The question was which of 11 crystals of three elements had an elastic constant C44 of 115.1 GPa, within 7.0 GPa. The elastic constant C44 was calculated for one candidate at a time with PET-OMat-S in UPET. Values of mean nearest-neighbour distance from earlier calculations were available for all candidates and are given below.

```
candidate         structure  mean nearest-neighbour distance (Å)
ZrTaC2                 R-3m                                2.272
TlGeI3     cubic perovskite                                3.207
VWC2                   P3m1                                1.978
Al2FeNi5             I4/mmm                                2.512
Sc3BBi                Pm-3m                                2.540
InCo3O6                  R3                                1.928
Ni2BiAs               P-6m2                                2.499
Al2CuAg              P4/mmm                                2.758
CuPtSn2               P-3m1                                2.690
Ni3AgC                Pm-3m                                2.070
Si3SnC4               P-43m                                1.951
```

The search was guided by a trend seen earlier for crystals of three elements: where the mean nearest-neighbour distance was larger, the elastic constant C44 was mostly lower.

First, VWC2 was taken, giving an elastic constant C44 of 38.4 GPa.

Since the value fell short of the target, the next candidate was InCo3O6, with a smaller mean nearest-neighbour distance of 1.928 Å. Its result was 113.0 GPa.

This crystal matched the target of 115.1 GPa, and the search was ended after two runs.